The biaxial strain in the (001) plane that brings the maximum zone-centre phonon frequency without LO shift of GaInAs2 (P-4m2) to 247 cm⁻¹ ± 1 cm⁻¹ is sought, using vdW-DF-C09 in SIESTA 5.4.2. Calculations can be set up at -1.5, -0.75, 0, +0.75 and +1.5 % and at no other settings.

Run 1 is at 0 %: 237 cm⁻¹. This is too low, and one run does not show which direction raises it. A second run at -1.5 % gives 247 cm⁻¹. This is close enough to 247 cm⁻¹. The search is complete.